Among 13 arsenic-doped crystals that contain sulfur, we look for one with a substitution energy of 1.68 eV, within 0.10 eV. Each candidate is calculated in turn with PBEsol in VASP. Known from earlier work, the change in volume per atom of each candidate is shown below.

| candidate | crystal structure | defect | change in volume (%) |
|---|---|---|---|
| PtSnS | P2_13 | As-doped, cell of 24 atoms | 0.80 |
| Cu3SbS4 | I-42m | As-doped, cell of 32 atoms | -1.34 |
| ZnCd4Se2S3 | R3m | As-doped, cell of 30 atoms | 0.63 |
| TaAgS3 | Cmcm | As-doped, cell of 30 atoms | 0.54 |
| MgCo2S4 | spinel | As-doped, cell of 28 atoms | 0.99 |
| MgCdS2 | R3m | As-doped, cell of 28 atoms | 1.21 |
| CdHgTeS | R3m | As-doped, cell of 28 atoms | -1.84 |
| Cd4TeS3 | P3m1 | As-doped, cell of 32 atoms | 0.26 |
| NaLuS2 | R-3m | As-doped, cell of 28 atoms | 1.12 |
| CaPbS2 | R-3m | As-doped, cell of 28 atoms | 0.39 |
| PdS | P4_2/m | As-doped, cell of 32 atoms | 0.80 |
| Hg4Se3S | P3m1 | As-doped, cell of 32 atoms | 0.33 |
| Hg2TeS | R3m | As-doped, cell of 28 atoms | -1.89 |

For arsenic-doped crystals that contain sulfur, previous calculations show a trend: the change in volume per atom and the substitution energy mostly rise together. A larger change in volume per atom therefore suggests a higher substitution energy.

Starting with As-doped ZnCd4Se2S3, we obtain a substitution energy of 2.29 eV. This is too high, so a crystal with a smaller change in volume per atom is next: As-doped Cd4TeS3, with 0.26 %. It gives 1.74 eV. That settles the search: this crystal is the one wanted.